Goal: find, among 14 crystals of space group P3m1, one with a minimum direct gap of 2.4 eV (±0.1 eV). Each candidate is calculated in turn with optB86b-vdW in VASP. All structures had been relaxed with PBEsol before these runs. Each candidate's mean atomic mass is known in advance:

\begin{tabular}{lr}
\hline
candidate & mean atomic mass (u) \\
\hline
Al2InSb3 & 89.0 \\
ZnGeO2 & 42.5 \\
Al2InAs3 & 65.6 \\
Al2GaInN4 & 36.8 \\
Cd2SeS & 84.0 \\
KLuCdH6 & 36.9 \\
Ga5InN6 & 45.6 \\
KLuZnH6 & 31.7 \\
Al2InP3 & 43.6 \\
MgCd2S3 & 57.6 \\
MgZn2O3 & 33.8 \\
Zn2GeO3 & 41.9 \\
KLuMgH6 & 27.2 \\
AlGa2N3 & 34.7 \\
\hline
\end{tabular}

Going by past results for crystals of space group P3m1, those with a higher mean atomic mass mostly show a smaller minimum direct gap, and the candidate is chosen accordingly. The first candidate is MgCd2S3, with a minimum direct gap of 1.6 eV. Fell short. Next, KLuZnH6, whose mean atomic mass is lower at 31.7 u, gives 1.6 eV. Too low. A lower mean atomic mass should help, so the next candidate is KLuMgH6, with a mean atomic mass of 27.2 u. It gives 2.4 eV. So this one matches 2.4 eV, and the search ends here.